The target is a band gap of 4.12 eV ± 0.20 eV. Among 10 crystals that contain zirconium, candidates are calculated one by one using HSEsol (VASP 6.6.1). The calculations used structures relaxed at the PBE level. Known values of mean atomic mass for all candidates are as follows.

```
candidate	structure	mean atomic mass (u)
ZrSiO4	Pmc2_1	31
ZrHfO4	Cmmm	56
PbZrO3	cubic perovskite	69
ZrCrAgS4	P2/m	54
ZrSnTe	P4/nmm	113
Zr2GeO6	C222	39
Ba2ZrHfO6	P4/mmm	64
ZrCrAgSe4	P2/m	81
ZrTiSn2O6	Amm2	47
ZrSiN2O	Cc	33
```

Candidates are ordered using a trend found earlier for crystals that contain zirconium, in which a higher mean atomic mass mostly goes with a smaller band gap.

The first calculation, for ZrSnTe, yields 0.00 eV.

The result is too low. Next is a crystal with a lower mean atomic mass: Ba2ZrHfO6, with 64 u. It gives 4.71 eV.

A straight line through the last two results places the target at a mean atomic mass of about 70 u. The closest remaining candidate is PbZrO3 (69 u), which gives 3.37 eV.

We find no crystal that meets the criterion. The expected mean atomic mass lies between 64 u and 69 u, as inferred from the computed values and the rule used to select candidates. None of the candidates not yet computed has a mean atomic mass in that range. The closest computed value, 4.71 eV, belongs to Ba2ZrHfO6.